## Search among films with (001) faces that contain tin for a given surface energy

Question: which of the 16 films with (001) faces that contain tin has a surface energy of 0.592 J/m², within 0.070 J/m²? The surface energy is calculated with PBEsol in the unnamed plane-wave code, one candidate at a time. For each candidate, the mean nearest-neighbour distance is already available from earlier calculations:

| candidate | crystal structure | film | mean nearest-neighbour distance (Å) |
|---|---|---|---|
| SnBi(001) | Cmce | 9.7 Å | 3.0762 |
| AuSn2Sb2(001) | C2/c | 13.0 Å | 2.7698 |
| Ni3Sn2Sb2(001) | C2/m | 10.2 Å | 2.5416 |
| CuAgSn(001) | I4/mmm | 6.6 Å | 2.7658 |
| Cu3Sn(001) | Pmmn | 14.3 Å | 2.5791 |
| SnSiO4(001) | P-42_1m | 11.9 Å | 1.8517 |
| NiSn(001) | Pnma | 8.7 Å | 2.5200 |
| SnO2(001) | rutile | 4.8 Å | 1.9697 |
| CaRu4Sn6(001) | I-42m | 9.8 Å | 2.6570 |
| Sn4S5(001) | I4/m | 5.5 Å | 2.5813 |
| AuSn2(001) | Pbca | 11.8 Å | 2.7038 |
| IrSnSe(001) | P2_1/c | 8.9 Å | 2.4698 |
| PtSn4(001) | Ccce | 9.6 Å | 2.6849 |
| Ti2GeSnO8(001) | Immm | 9.8 Å | 1.8886 |
| Ni3Sn4(001) | C2/m | 5.0 Å | 2.5242 |
| Cu2AgSn(001) | Cmcm | 6.6 Å | 2.6807 |

Among films with (001) faces that contain tin, a larger mean nearest-neighbour distance has mostly gone with a lower surface energy in earlier results. The choice of candidate follows this trend. First, Ti2GeSnO8(001). Result: 0.773 J/m². Too high, so a crystal with a larger mean nearest-neighbour distance is next: SnO2(001), with mean nearest-neighbour distance 1.9697 Å. It gives 2.146 J/m². Against the rule of thumb, SnO2(001) moved the result away from the target. Mean nearest-neighbour distance alone does not decide, and the search goes on. Since the last result is too high, the next candidate has a larger mean nearest-neighbour distance: AuSn2Sb2(001), at 2.7698 Å, giving 0.463 J/m². The last two results, joined by a straight line, place the target near a mean nearest-neighbour distance of 2.7085 Å. AuSn2(001), with 2.7038 Å, comes nearest and gives 0.624 J/m². The target is 0.592 J/m², and this crystal meets it. Total: four runs.